For GaP (zinc blende), the aim is a uniaxial stress of -3.04 GPa, within 0.30 GPa, and the quantity to be varied is the strain along [110] under uniaxial stress. The calculations were carried out at the HSE06 level in VASP. Calculations are, however, available only at -2, -1, +1 and +2 %, so the answer must be drawn from these settings alone.

At -1 %, the calculation yields -1.52 GPa.

Because more stretching needs more tensile stress, a value that is too high indicates which side of the range to explore. The next run, at -2 %, yields -3.11 GPa. This falls within the tolerance, and the search concludes after two runs.